Among 12 crystals of space group R-3m, one is sought with a heat capacity at 300 K of 17.09 J/(K·mol of atoms), within 0.30 J/(K·mol of atoms). Since each heat capacity at 300 K must be calculated with PBEsol in VASP, the candidates are taken one by one.

The table below lists the mean nearest-neighbour distance of every candidate, taken from earlier calculations.

```
candidate  mean nearest-neighbour distance (Å)
K4CdBi2                                  3.233
P                                        2.308
MgZnO2                                   2.111
NaBiS2                                   2.841
RbLuSe2                                  2.954
ScInN2                                   2.264
YMg2B6                                   2.059
GaInO2                                   2.066
CsBiSe2                                  3.106
Zr2AlB6                                  2.003
LiHF2                                    1.361
ScAlN2                                   2.111
```

For crystals of space group R-3m, earlier results indicate that a larger mean nearest-neighbour distance mostly goes with a higher heat capacity at 300 K, and the choice of candidates is guided by this.

The search opens with Zr2AlB6. Its heat capacity at 300 K is 16.30 J/(K·mol of atoms). Since the value lies below the target, ScAlN2 follows, with its larger mean nearest-neighbour distance of 2.111 Å. It yields 18.04 J/(K·mol of atoms). This is too high, so a crystal with a smaller mean nearest-neighbour distance is chosen next: YMg2B6, with a mean nearest-neighbour distance of 2.059 Å. It gives 17.06 J/(K·mol of atoms). Since this is within the tolerance, this crystal is the one that was looked for.